Aim: among 12 films that contain magnesium, find one with an ionisation energy of 7.73 eV (tolerance 0.10 eV). Each candidate is calculated in turn with PBEsol, using CP2K. Before these runs the structures were relaxed with a different method, PBE. Previously calculated band gap per candidate:

| candidate | crystal structure | film | band gap (eV) |
|---|---|---|---|
| MgTi2O5(001) | Cmcm | 10.1 Å | 2.1 |
| MgPbSeS(11-20) | R3m | 4.0 Å | 2.3 |
| MgZnSe2(11-20) | P3m1 | 6.2 Å | 2.4 |
| MgZnCd2S2O2(110) | Amm2 | 8.7 Å | 1.2 |
| Mg5ZnO6(100) | C2/m | 12.8 Å | 3.0 |
| MgSiO3(100) | C2/m | 6.3 Å | 4.7 |
| MgCu2O3(100) | Pmmn | 8.1 Å | 0.1 |
| Mg2HF3(100) | – | 9 Å, H at the surface | 4.2 |
| MgNiF4(100) | Cmmm | 9.9 Å | 0.3 |
| NaMgAs(001) | P4/nmm | 21.6 Å | 0.9 |
| Mg2ClF3(100) | – | 9 Å, Cl at the surface | 3.2 |
| MgZn4S5(11-20) | – | 8 Å, S at the surface | 2.5 |

Earlier results for films that contain magnesium show that those with a larger band gap mostly have a higher ionisation energy. Used this to choose the next candidate.

Run 1: Mg5ZnO6(100), with an ionisation energy of 5.22 eV.

Going to a larger band gap because the value is too low: Mg2HF3(100), band gap 4.2 eV, result 6.51 eV.

Since the last result is too low, tried MgSiO3(100) (a larger band gap, 4.7 eV) and got 7.74 eV.

This crystal meets the target of 7.73 eV. Search ended after three runs.